This section finds the biaxial strain in the (0001) plane at which the density of Y3C2Br (P-3m1) comes to 5.54 g/cm³, within 0.01 g/cm³, using calculations with PBEsol in GPAW 26.7.0. Calculations are available only at -1.5, -0.75, 0, +0.75 and +1.5 %.

The search begins at 0 %, which gives 5.43 g/cm³. The value found up to this point is too low. Stretching a crystal usually lowers its density, so the search moves to −1.5 %, where the result is 5.54 g/cm³. Since the value is now within the tolerance, no further runs are needed. The search took two runs in all.